Using SIESTA 5.4.2 with PBE, we calculate the effective hole mass of 12 crystals of four elements one at a time, until one reaches 2.1 mₑ within 0.1 mₑ. We take the crystal structures as relaxed earlier with PBEsol.

Earlier calculations provide the band gap of every candidate, which we collect here.

| candidate | structure | band gap (eV) |
|---|---|---|
| Y2AlGaAs4 | Cm | 0.503 |
| TaPb2BiO6 | Amm2 | 1.563 |
| BaTi2PbO6 | Pm | 1.926 |
| LaYSc2O6 | P-3m1 | 3.277 |
| KSc2AgS4 | P2/m | 1.322 |
| HfSiSn2O8 | Pmmm | 1.504 |
| La2ZrPbO6 | P2_1/c | 1.117 |
| BaZrCl2O2 | P4mm | 1.768 |
| AlGa2In3N6 | P31m | 0.683 |
| MgZnSn2O6 | R3 | 2.049 |
| Ta2ZnCdO7 | Imma | 1.934 |
| NaLiTa2O6 | R3 | 3.303 |

To choose among the candidates, we use a trend seen in earlier results for crystals of four elements: those with a larger band gap mostly show a larger effective hole mass. Our starting candidate is BaZrCl2O2. Its effective hole mass turns out to be 1.5 mₑ. We are below the target, and a crystal with a larger band gap comes next: MgZnSn2O6, at 2.049 eV. Its result is 2.1 mₑ. This crystal is the one we were looking for, so the search ends here.